### Which strain along [001] under uniaxial stress gives AlN (rock salt) the wanted minimum direct gap

The question for AlN (rock salt) is which strain along [001] under uniaxial stress gives a minimum direct gap of 6.52 eV within 0.01 eV. Runs with r2SCAN in VASP settle it. Only the settings -1.5, -0.75, 0, +0.75 and +1.5 % can be computed, and the search is restricted to them.

A first run at 0 % yields 6.62 eV.

Too high, but a single run does not tell us the direction. At +0.75 % the result is 6.52 eV. With this, the target is met and the search is complete.